Task: find the strain along [010] under uniaxial stress at which the minimum direct gap of GeSnO4 (Cmmm) reaches 0.57 eV, within 0.01 eV. We answer this with PW91 calculations in FLEUR MaX-R8.1. Structure relaxation was a separate step. It used another method, PBE. You can run the calculation at -1.5, -0.75, 0, +0.75 and +1.5 %, but at no other setting.

The first run is at -0.75 %. It gives 0.65 eV.

The result is above the target. To find the direction, we run at -1.5 %. This gives 0.69 eV.

A straight line through the last two runs reaches the target at about +0.75 %. The nearest available setting is +0.75 %. It gives 0.60 eV.

A linear estimate from the last two runs gives about +1.50 %. The nearest setting available is +1.5 %. There we get 0.57 eV.

This is close enough to 0.57 eV. We stop after four runs.